At which biaxial strain in the (001) plane does Na2CaOF2 (P4/mmm) have a strain normal to the plane of 0.19 %, within 0.03 %? Calculations with PBEsol in VASP provide the answer. We cannot choose the setting freely, because runs are possible only at -1, -0.5, +0.5 and +1 %.

We start at -1 % and obtain 0.35 %. As a crystal that is stretched in a plane usually gets thinner across it, and the present value is too high, the search moves towards +0.5 %. With this setting we obtain -0.17 %. The linear estimate from the last two runs is about -0.54 %. The nearest available setting is -0.5 %, and there the value is 0.17 %. Since this lies within the tolerance, no further runs are needed. In total the search took three runs.